Which of 9 crystals that contain indium has an effective electron mass of 3.0 mₑ within 0.1 mₑ? Candidates calculated in turn with PBE using Quantum ESPRESSO 7.5. Candidates with their minimum direct gap, as calculated before:

```
candidate,structure,minimum direct gap (eV)
AlInS3,R3c,1.493
Al2In4As3P3,P3m1,0.405
Al2GaIn3N6,P3m1,0.353
Ga3InP4,Pm,0.898
GaInHgTe4,I-4,0.585
AlInO3,R3c,2.314
Y2GaInO6,P-6m2,2.506
LaSc2In2N5,R3m,1.306
Al5InWO12,P1,3.043
```

Earlier results for crystals that contain indium show that a larger minimum direct gap mostly goes with a larger effective electron mass. This guides the choice of candidates here.

Began with GaInHgTe4, which gives 0.1 mₑ.

This is too low, so the next candidate has a larger minimum direct gap: Al5InWO12, with 3.043 eV. It gives 3.0 mₑ.

That meets the target of 3.0 mₑ, so this crystal is the one looked for. Stopped after two runs.